## ZnCu5 (P-3m1): finding the biaxial strain in the (11-20) plane that gives the wanted density

For ZnCu5 (P-3m1), which biaxial strain in the (11-20) plane gives a density of 9.257 g/cm³? A result within 0.020 g/cm³ counts. We find out with PBEsol in VASP. Only a fixed set of settings can be run: -2.4, -1.2, 0, +1.2 and +2.4 %.

The first try is at -1.2 %, and it gives 9.164 g/cm³. The last value was too low. Since stretching a crystal usually lowers its density, the right move is toward -2.4 %. The result there is 9.264 g/cm³. Good, that is within the tolerance. No more runs are needed.